The target is a mean nearest-neighbour distance of 2.4118 Å for NbW2MoS8 (Pmm2), with a tolerance of 0.0005 Å. The setting varied is shear strain between [001] and [100], and each point is calculated with rev-vdW-DF2 in CP2K. Only 0, +1.2, +2.4 and +3.6 % can be used as settings for the runs.

The first run, at 0 %, gives 2.4228 Å. Too high a value from the first run, made at the outermost setting, leaves one side to search. Running +1.2 % next yields 2.4194 Å. A linear estimate from the last two points gives about +3.9 %. The closest setting available, +3.6 %, gives 2.4121 Å. The value of 2.4121 Å at +3.6 % is within tolerance, so the search stops after three runs.